We look for a crystal among 8 crystals of two elements whose effective electron mass is 2.5 mₑ, to within 0.1 mₑ. Each candidate is calculated in turn, using LDA in GPAW 26.7.0. The crystal structures were relaxed beforehand with r2SCAN+D3(BJ).

Earlier calculations provide one minimum direct gap per candidate. The table lists these values.

```
candidate       minimum direct gap (eV)
GeBr4 (P2_1/c)                      2.8
SO2 (Aea2)                          3.2
GaSe (R3m)                          0.7
InBr3 (C2/m)                        2.3
TeI (C2/m)                          0.6
BiBr3 (C2/m)                        2.5
GaSe (P6_3mc)                       0.7
TeBr (C2/m)                         0.7
```

Among crystals of two elements, a larger minimum direct gap mostly goes with a larger effective electron mass. The search uses this rule to choose the next candidate.

Candidate one is TeI. Its calculated effective electron mass is 0.3 mₑ. The result falls short of the target. So we choose SO2, whose minimum direct gap is larger at 3.2 eV. Its result is 2.5 mₑ. The tolerance is met by this crystal. The search took two runs in total.